Using UPET with PET-MAD-S 1.6, runs for WMoN2 (P-6m2) at different values of shear strain between [11-20] and [0001] are made until the mean nearest-neighbour distance comes within 0.002 Å of 2.149 Å. Of all possible settings, only 0, +1.8, +3.6 and +5.4 % can be used in a run.

The search starts at 0 %, which gives 2.166 Å. With the starting run at the edge of the range and its value too high, all remaining candidates lie on one side. Result for +1.8 %: 2.150 Å. Close enough to 2.149 Å. Done after two runs.